Which of the 17 crystals that contain ruthenium has a density within 0.400 g/cm³ of 15.760 g/cm³? I calculated the candidates in turn with PET-MAD-S 1.6, using UPET. The mean atomic mass of each candidate is already known and is listed below.

```
candidate   structure  mean atomic mass (u)
ZrRuB           P-62m                    68
CoRuSi2          P4mm                    54
HfRuN2          P-6m2                    77
RuW            P4/mmm                   142
RhRu3      Cu3Au type                   102
TaAlRu2        P4/mmm                   103
Al4CuRu          R-3m                    45
ZnIrRuSn         P4mm                   119
ZrNbRuC         P-6m2                    74
RuSe2            Pa-3                    86
RbRu2Ge2         Fddd                    87
ZnRuP2            R3m                    57
TiTaRu2       Heusler                   108
Ru9Mo           P-6m2                   101
TiRuGe         P4/nmm                    74
Ru3Mo           P-6m2                   100
Ir2RuW           Pmm2                   167
```

As a guide, earlier results for crystals that contain ruthenium suggest that a higher mean atomic mass usually goes with a higher density, and candidates are chosen on that basis.

The calculation for ZnRuP2, the first candidate, gives 5.069 g/cm³. The value is too low. Moving to a higher mean atomic mass, the next candidate was RuW, with 142 u, and it gave 15.970 g/cm³. That matches the target of 15.760 g/cm³, so this crystal is the one looked for.